Our goal: tune the biaxial strain in the (11-20) plane until the density of Al2AsP (P3m1) comes to 3.19 g/cm³, to within 0.01 g/cm³. Each run is a GFN1-xTB calculation done in tblite. The settings we can run are -4.5, -3, -1.5 and 0 %, and those are the only ones available to us.

At 0 %, our first calculation comes out at 3.09 g/cm³. Here the physics tells us where to go: stretching a crystal usually lowers its density. Our value is too low, so we step to -1.5 % and get 3.15 g/cm³. From the last two runs, a linear estimate says about -2.5 %. We go to -3 %, as close as we can get, and the result is 3.19 g/cm³. That falls within the tolerance, so we are done.